We look among 12 crystals that contain zinc for one with a Debye temperature of 267.9 K, within 10.0 K. The Debye temperature is calculated for one candidate at a time, with PET-OMat-S in UPET 0.3.1.

For each candidate, the mean nearest-neighbour distance is known from earlier calculations. The values are as follows.

| candidate | mean nearest-neighbour distance (Å) |
|---|---|
| Li2ZnGe (F-43m) | 2.667 |
| Zn4Be2Te2Se3S (Cm) | 2.375 |
| MgZnC2N4 (I2_12_12_1) | 1.432 |
| Zr2ZnPd (P4/mmm) | 2.896 |
| ZnSn3S4 (Pm-3m) | 2.850 |
| Zn2In2Se3S (P4/mmm) | 2.794 |
| ZnS (wurtzite) | 2.359 |
| Zn2SnS3 (P-3m1) | 2.632 |
| ZnCdSn2As2P2 (P1) | 2.498 |
| MgZnSiGeN4 (P1) | 1.860 |
| Zn4Te2SeS (C2) | 2.494 |
| ZnRu3N (Pm-3m) | 2.167 |

The choice follows a trend from earlier results for crystals that contain zinc: where the mean nearest-neighbour distance is larger, the Debye temperature is mostly lower.

First, ZnS: the Debye temperature is 359.9 K.

Since the value is too high, we try Li2ZnGe. Its mean nearest-neighbour distance of 2.667 Å is larger. The result is 377.8 K.

For Li2ZnGe, the value went the wrong way. The mean nearest-neighbour distance alone does not decide the result. We continue. Since the value is too high, we try Zr2ZnPd. Its mean nearest-neighbour distance of 2.896 Å is larger. The result is 230.7 K.

A straight line through the last two results puts the target at a mean nearest-neighbour distance of about 2.838 Å. Of the remaining candidates, ZnSn3S4 comes nearest, at 2.850 Å. It gives 267.6 K.

The tolerance is met. The search is complete after four runs.